Which of the crystals of space group Fd-3m that contain nitrogen has the wanted volume per atom

Which of these 12 crystals of space group Fd-3m that contain nitrogen reaches a volume per atom of 9.9 Å³, to within 0.2 Å³? Candidates were calculated one by one, PBEsol in Quantum ESPRESSO.

Mean atomic mass is available for all candidates beforehand:

```
candidate  mean atomic mass (u)
Nb2CN                     52.96
Fe3N4                     31.94
Ge3N4                     39.13
ScGaN2                    35.67
Zr3N4                     47.10
Si3N4                     20.04
Hf3N4                     84.50
ZrNbN2                    53.04
TiCrN2                    31.97
Sn3N4                     58.88
YScN2                     40.47
Zr4Ru2N                   83.01
```

The choice is guided by earlier results for crystals of space group Fd-3m that contain nitrogen, where a higher mean atomic mass mostly came with a larger volume per atom. Starting with Hf3N4, the volume per atom comes out as 13.1 Å³. The result is too high. Sn3N4, whose mean atomic mass is 58.88 u and so lower, gives 13.2 Å³. The rule of thumb fails for Sn3N4: its result is further from the target, so mean atomic mass is not all that counts. Since the value is too high, a lower mean atomic mass is needed. Fe3N4, with 31.94 u, gives 8.6 Å³. From a straight-line estimate the target should lie at a mean atomic mass of about 39.55 u. Next is Ge3N4 (39.13 u), giving 10.0 Å³. That is close enough to 9.9 Å³ to be within the tolerance, so this crystal is the one sought.